The question considered here is the biaxial strain in the (0001) plane at which Co4Si3Ge (R3) attains a mean nearest-neighbour distance of 2.371 Å, with a tolerance of 0.001 Å. Calculations with GFN1-xTB, carried out in tblite, are used to answer it. Calculations are available only at -2.25, -1.5, -0.75 and 0 %.

Starting at 0 %, the calculation gives 2.380 Å.

The value obtained so far is too high. Since stretching a crystal usually moves its atoms apart, the next setting is -1.5 %, which gives 2.371 Å.

The value is thus close enough to the target of 2.371 Å, and the search concludes.